### Finding the share of Te replaced by Se at which Te (P3_121) reaches a target density

Calculations with PET-OMat-S+D3(BJ) in UPET are used to find the share of Te replaced by Se at which the density of Te (P3_121) equals 6.02 g/cm³ within 0.06 g/cm³. The choice is limited to 0, 33.3, 50, 91.7 and 100 %, since calculations are possible at these settings and at no others.

Starting at 100 %, the result is 5.18 g/cm³.

Since the first run already used an end setting and fell short, the remaining candidates all lie on one side of it. Of these, 91.7 % was tried next and gave 5.36 g/cm³.

By a straight line through the last two runs, the target lies at about 61.3 %. Taking the nearest setting, 50 %, the result is 5.99 g/cm³.

That result is within the tolerance, and the search stops after three runs.